Which of 13 crystals that contain aluminium has an effective electron mass of 0.29 mₑ within 0.02 mₑ? Candidates are calculated one at a time with LDA (VWN) in FLEUR. Structures: relaxed in advance with PBEsol, not with the method used for these values.

For each candidate, minimum direct gap is already available from earlier calculations:

```
candidate  structure  minimum direct gap (eV)
Al4AsP3         Amm2                      1.3
InAlN2          R-3m                      2.2
Al2SbAs        P-4m2                      0.6
Al2O3           R-3c                      6.1
YAlO3           Imma                      4.3
AlBi3O6           R3                      2.3
LaAlGa2O6         R3                      3.2
YAlO3         I4/mcm                      3.6
Al3As2P         P3m1                      2.0
ScAl2InN4        R3m                      2.3
ScAlO3      P6_3/mmc                      3.2
Al4InN5         R-3m                      3.3
Sc2AlInN4       R-3m                      2.0
```

The choice of candidate follows a trend seen in earlier results for crystals that contain aluminium. There, a larger minimum direct gap mostly comes with a larger effective electron mass.

YAlO3 (Imma) is calculated first. Its effective electron mass is 0.78 mₑ.

Since the value exceeds the target, Al3As2P is chosen next for its smaller minimum direct gap of 2.0 eV. Result: 0.32 mₑ.

To bring the value down, a crystal with a smaller minimum direct gap is taken: Al4AsP3, at 1.3 eV. Its result is 0.30 mₑ.

This crystal is the one sought. The search is complete.